Target effective electron mass within a set of crystals of space group P4/nmm

This report tracks a search among 9 crystals of space group P4/nmm for an effective electron mass of 0.56 mₑ within 0.01 mₑ, using LDA in GPAW, one candidate per run. All calculations use structures relaxed with PBEsol. For each candidate, the band gap from earlier calculations is listed below.

\begin{tabular}{lr}
\hline
candidate & band gap (eV) \\
\hline
BaCdAsF & 0.84 \\
NaCaSb & 0.91 \\
SrClF & 5.60 \\
BaCuSF & 1.47 \\
Li2TiGeO5 & 3.52 \\
BaCuSeF & 1.33 \\
CsRbSCl6 & 2.15 \\
LiBeP & 1.41 \\
BaCuTeF & 0.85 \\
\hline
\end{tabular}

For crystals of space group P4/nmm, earlier results link a larger band gap mostly to a larger effective electron mass. The next candidate is chosen accordingly.

The first calculation, for BaCuTeF, gives 0.32 mₑ. This is too low, so next is a crystal with a larger band gap: BaCuSF, with 1.47 eV. It gives 0.48 mₑ. The last two results, joined by a straight line, point to a band gap near 1.78 eV. Among those left, CsRbSCl6 at 2.15 eV is closest, and it gives 0.56 mₑ. This is the crystal that was looked for, and the search ends.